At which strain along [110] under uniaxial stress does the uniaxial stress of BaNi2AsP (P4mm) reach 0.95 GPa, within 0.10 GPa? Runs with MACE-MPA-0 in MACE answer this. Only the settings -1.6, -0.8, +0.8 and +1.6 % are available for calculation, and no values in between can be run.

The first run, at +1.6 %, gives 1.29 GPa.
It is known that more stretching needs more tensile stress. Because the current value is too high, the next run used -0.8 % and obtained -0.68 GPa.
Since the target falls between the results at -0.8 % and +1.6 %, the next run is at +0.8 %, between them. It gives 0.65 GPa.
The search ends without a match. The target of 0.95 GPa lies between the results for +0.8 % and +1.6 %, which are adjacent settings, yet both miss the tolerance. Of the two, +0.8 % comes closest with 0.65 GPa. Linear interpolation puts the target near +1.18 %.